I search 9 crystals of the Cu3Au type for a density of states near the Fermi level of 0.67 states/eV per atom, within 0.01 states/eV per atom. Each candidate gets its own LDA calculation in GPAW 26.7.0.

Earlier calculations give the volume per atom for each candidate, listed below.

```
candidate  volume per atom (Å³)
AgMo3                      15.0
Cd3Ni                      16.3
YGa3                       18.0
YAl3                       18.3
YIn3                       22.8
Pd3Pb                      16.0
ZrIr3                      14.8
AuRh3                      14.2
LuAl3                      17.3
```

Earlier results for crystals of the Cu3Au type show that those with a larger volume per atom mostly have a lower density of states near the Fermi level, and I use that to guide the choice.

AgMo3 goes first, at 0.60 states/eV per atom. The value is too low. Next is ZrIr3, with a smaller volume per atom of 14.8 Å³, and it gives 0.67 states/eV per atom. This lies within the tolerance, so the search ends with this crystal after two runs.